Which pressure brings the density of YCd3 (Fm-3m) to 7.74 g/cm³ within 0.03 g/cm³? Runs with PET-OMat-S in UPET answer this. We can only run the calculations at 0, 1, 2, 3 and 4 GPa.

At 0 GPa, the first run gives 7.60 g/cm³. The value so far is too low. Since pressure raises the density, the next setting is 2 GPa. It gives 7.87 g/cm³. A linear estimate from the last two runs points to about 1.0 GPa. We run the nearest setting, 1 GPa, and get 7.74 g/cm³. The value is close enough. The search ends after three runs.

Here are all the runs, in the order they were carried out.

```
pressure (GPa)  density (g/cm³)
0                          7.60
2                          7.87
1                          7.74
```